The question is which of 10 films with (010) faces has an ionisation energy of 5.8 eV, within 0.1 eV. The ionisation energy is calculated with PBE in GPAW 26.7.0, one candidate at a time. For each candidate, the band gap is available from earlier calculations:

| candidate | crystal structure | film | band gap (eV) |
|---|---|---|---|
| K2SiPbTe4(010) | C2/m | 6.3 Å | 0.16 |
| Li2ScBiS4(010) | C2/m | 3.8 Å | 2.86 |
| Ga5InAs6(010) | Cm | 12.4 Å | 0.80 |
| SiCO4(010) | – | 8 Å, O at the surface | 5.60 |
| CuAsS(010) | Pnma | 5.7 Å | 0.93 |
| SiGe3Sn2(010) | Cm | 6.4 Å, H-capped | 1.18 |
| Cu2ICl(010) | Pmc2_1 | 7.0 Å | 1.67 |
| GaCuAsCl(010) | Cc | 11.8 Å | 0.85 |
| HfTiS4(010) | Pc | 6.2 Å | 1.27 |
| GeSn2Te2Se(010) | P2_1/m | 8.7 Å | 0.59 |

Going by earlier results for films with (010) faces, those with a larger band gap mostly have a higher ionisation energy. This guides which one to try. First up is SiCO4(010), which gives 8.1 eV. Since the result is above the target, I picked Li2ScBiS4(010), with a smaller band gap of 2.86 eV, and got 5.8 eV. So Li2ScBiS4(010) does it, giving 5.8 eV, after two runs.